Which pressure gives ZnCd3S4 (P-43m) a lattice parameter a of 5.61 Å, within 0.01 Å? We find out by calculation with Stillinger-Weber in LAMMPS. Runs are available only at 0, 1.5, 3, 4.5 and 6 GPa.

At 0 GPa, the first run yields 5.73 Å.

At this point the value is too high. A known fact helps here: pressure usually shortens the lattice parameters. It points the search toward 3 GPa. The value for 3 GPa is 5.65 Å.

The last two runs define a straight line. That line hits the target at roughly 4.5 GPa. The run at 4.5 GPa, the nearest setting, gives 5.61 Å.

The result is close enough to 5.61 Å. The search is complete after three runs.